Using PBE in Quantum ESPRESSO, we go through 9 crystals of space group C2/m one by one, looking for a minimum direct gap of 0.84 eV within 0.10 eV. Earlier calculations give the formation energy of each candidate, listed below.

```
candidate,formation energy (eV/atom)
V4Ag2O11,-1.9256
Li2Al3CuO6,-2.3569
YSc2Al3N6,-1.2400
Li2Al3AgO6,-2.3093
Sc2Si2O7,-3.1654
YAl3N4,-1.1397
YAlO3,-3.1058
K4LiGaF8,-2.7795
Li2Al3AuO6,-2.3075
```

Past results for crystals of space group C2/m point the way: a higher formation energy has mostly come with a smaller minimum direct gap, and the choice follows from that. The first candidate is Li2Al3AuO6, and its minimum direct gap comes out as 2.59 eV. The result is too high, so the next formation energy should be higher. YSc2Al3N6 has -1.2400 eV/atom. It gives 0.86 eV. That matches the target of 0.84 eV, and the search ends after two runs.